# Selection of crystals of space group P-4m2 by volume per atom

RPBE calculations in GPAW are used to find, among 16 crystals of space group P-4m2, one with a volume per atom of 34.9 Å³. A result within 0.9 Å³ counts as a match. Candidates are calculated one by one.

The mean atomic mass is available for all candidates before the search. The list follows.

| candidate | mean atomic mass (u) |
|---|---|
| NbAlO4 | 30.6 |
| Si3C | 24.1 |
| AlGaBi2 | 128.7 |
| AlSbP2 | 52.7 |
| ZrHf3O8 | 62.9 |
| GaAlP2 | 39.7 |
| CdZnS2 | 60.5 |
| MgZnTe2 | 86.2 |
| Zn2SeS | 60.4 |
| Ga2BiAs | 105.8 |
| Ga2AsP | 61.3 |
| MgHgS2 | 72.3 |
| AlInP2 | 50.9 |
| HgPbS2 | 118.0 |
| Li2Zn2AsP | 41.8 |
| MnHgS2 | 79.9 |

Earlier data on crystals of space group P-4m2 link the mean atomic mass to the volume per atom. A higher mean atomic mass there mostly means a larger volume per atom. This directs the search. First candidate: MgZnTe2, with a volume per atom of 33.0 Å³. The value falls short. Moving to a higher mean atomic mass, the next candidate is Ga2BiAs (105.8 u). It gives 29.4 Å³. The run for Ga2BiAs went the wrong way. The mean atomic mass evidently does not settle the outcome by itself. Since the result is below the target, the next candidate has a higher mean atomic mass. The choice is AlGaBi2 (128.7 u), which gives 34.4 Å³. This crystal is the match. The search took three runs.